## LaCeH6 (R-3m) with the biaxial strain in the (11-20) plane varied to match a required mean nearest-neighbour distance

We wanted to find the biaxial strain in the (11-20) plane at which the mean nearest-neighbour distance of LaCeH6 (R-3m) came to 2.2568 Å, within 0.0050 Å, and answered this with PBEsol calculations in VASP 6.6.1. The available settings were -3.6, -2.4, -1.2 and 0 %, and no calculations were made between or beyond them.

A first run was made at 0 %. It gave 2.3176 Å.

Given a value that was too high, and given that stretching a crystal usually moves its atoms apart, the search moved to -2.4 %. The calculation returned 2.2539 Å. The result was close enough to 2.2568 Å, within the tolerance, and the search stopped here.